**Finding the share of Mg replaced by Zn that gives MgO (rock salt) its wanted Young's modulus**

This search asks at which share of Mg replaced by Zn MgO (rock salt) reaches a Young's modulus of 278.0 GPa, within 6.0 GPa. UPET with PET-OMAD-S supplies the values. Only the settings 0, 25, 50, 75 and 100 % are available for a run, and the search stays within them.

We start at 0 % and obtain 302.3 GPa. The search starts at the end of the available range, but the value there is too high. As a result, every remaining candidate lies on one side, and 50 % comes next. It yields 252.5 GPa. The last two runs, joined by a straight line, point to about 24 %. At 25 %, the nearest available setting, we find 279.3 GPa. With this value inside the tolerance, no further run is needed.